# Finding the strain along [11-20] under uniaxial stress that gives InBSbN (R3m) the wanted transverse strain

This search concerns InBSbN (R3m). We want the strain along [11-20] under uniaxial stress at which its transverse strain is 0.198 %, within 0.040 %. All runs use PBEsol in the unnamed code. The available settings are -1.5, -0.75, +0.75 and +1.5 %. No other values can be used.

The search starts at +0.75 %, with a result of −0.179 %. The value so far is too low. Since a crystal that is stretched in one direction usually shrinks across it, we move to −0.75 %. It gives 0.179 %. This is within the tolerance, so the search ends.